We look for the strain along [1-100] under uniaxial stress that brings the band gap of Pb2SeS (R-3m) to 0.42 eV, within 0.01 eV, using revPBE calculations in FLEUR MaX-R8.1. The structures come from an earlier relaxation with PBE. Only the settings -1.5, -1, -0.5 and 0 % are available for calculation.

The search opens at 0 % with a result of 0.53 eV. No setting lies past the first one, and that first run gives a value that is too high. The search therefore turns to the remaining side and tries −0.5 %, which produces 0.47 eV.

A straight line through the last two runs reaches the target at about −0.92 %. The nearest available setting is −1 %, and it gives 0.42 eV. This result lies close enough to the target of 0.42 eV, and the search ends after three runs.